Our goal is a volume per atom of 11.925 Å³, within 0.500 Å³, among 9 crystals of space group P2_1/c. We run vdW-DF3-opt2 in Quantum ESPRESSO on one candidate at a time.

We already know the mean atomic mass of all candidates. Here it is:

<table>
<tr><th>candidate</th><th>mean atomic mass (u)</th></tr>
<tr><td>C5Cl4</td><td>22.43</td></tr>
<tr><td>MgH6C2</td><td>6.04</td></tr>
<tr><td>HfO2</td><td>70.16</td></tr>
<tr><td>C5F4</td><td>15.12</td></tr>
<tr><td>HgH6C2</td><td>25.63</td></tr>
<tr><td>CdH6C2</td><td>15.83</td></tr>
<tr><td>H4C5</td><td>7.12</td></tr>
<tr><td>C5Br4</td><td>42.19</td></tr>
<tr><td>HfSe2</td><td>112.14</td></tr>
</table>

For crystals of space group P2_1/c, earlier results suggest that the mean atomic mass and the volume per atom rise together: a higher mean atomic mass mostly means a larger volume per atom. The choice of candidate follows this rule.

First we calculate C5Cl4 and get 17.475 Å³. To bring the result down, we choose MgH6C2, whose mean atomic mass of 6.04 u is lower. Its result is 8.397 Å³. A linear estimate from the last two results points to a mean atomic mass of roughly 12.41 u. The closest candidate left is C5F4, at 15.12 u, which gives 11.838 Å³. That matches the target within the tolerance, and the search ends with this crystal.